**Tuning the volume per atom of AlGa2InSe4 (P3m1) by biaxial strain in the (0001) plane**

This section determines the biaxial strain in the (0001) plane at which the volume per atom of AlGa2InSe4 (P3m1) reaches 24.908 Å³, within 0.070 Å³. The answer is obtained from PBE+D3(BJ) calculations in VASP. The available runs are restricted to the settings -2, -1, 0, +1 and +2 %.

A first calculation at 0 % gives 25.647 Å³.

As the current value is too high and stretching a crystal usually gives it more volume, the search moves to -2 %. The result there is 24.911 Å³.

The value is within the tolerance of the target, so the search stops here, after two runs in total.